Search over pressure for a target density in GaCuSe2 (I-42d)

We have been determining, by calculation with WC in GPAW 26.7.0, which pressure gives GaCuSe2 (I-42d) a density of 5.576 g/cm³ to within 0.020 g/cm³. The set of settings we were able to run comprises 0, 2, 4 and 6 GPa and nothing else.

Our starting point was 2 GPa, where the calculation gave 5.710 g/cm³. The value obtained so far was too high, and since pressure raises the density, the search moved to 0 GPa, which gave 5.564 g/cm³. Since this is within the tolerance, the search was complete. The runs suggest, by interpolation, that the precise value of 5.576 g/cm³ would be obtained at around 0.16 GPa.